We're searching for the strain along [0001] under uniaxial stress that gives Li4Mg2SnPb (R-3m) a transverse strain of −0.057 %, plus or minus 0.005 %, by running MACE-MPA-0 in MACE 0.3.16 at several settings. Runs exist for -3, -1.5, +1.5 and +3 %. Those are the only settings we can pick from.

We start at −1.5 % and get −0.033 %.

That's too high, but one run doesn't tell us which way to go, so we try −3 % next. It gives −0.057 %.

That meets the target of −0.057 % within the tolerance. The search took two runs in total.